This search looks for a crystal with a minimum direct gap of 1.65 eV, within 0.10 eV, among 11 crystals of two elements. Each candidate in turn gets an RPBE calculation in VASP. Earlier calculations give the mean nearest-neighbour distance of each candidate, as listed below.

```
candidate	mean nearest-neighbour distance (Å)
SnC (zinc blende)	2.218
TiO2 (P4_2/mnm)	1.971
Cu2Te (C2/c)	2.545
GaN (NiAs type)	2.172
SiC (wurtzite)	1.901
InP (zinc blende)	2.605
SnTe (rock salt)	3.238
GaN (wurtzite)	1.982
GeC (R-3m)	1.803
GeO2 (rutile)	1.921
SiC (R3m)	1.903
```

For crystals of two elements, earlier results indicate that the mean nearest-neighbour distance and the minimum direct gap mostly move in opposite directions. The search therefore picks candidates by their mean nearest-neighbour distance. The first candidate is Cu2Te, with a minimum direct gap of 0.36 eV. Too low, so we turn to GaN (NiAs type), whose mean nearest-neighbour distance of 2.172 Å is smaller. It gives 1.11 eV. A linear estimate from the last two results points to a mean nearest-neighbour distance near 1.903 Å. The closest remaining candidate is SiC (R3m), at 1.903 Å, and it yields 3.24 eV. Too high, so we turn to GaN (wurtzite), whose mean nearest-neighbour distance of 1.982 Å is larger. It gives 1.62 eV. The search therefore ends with this crystal as the one sought.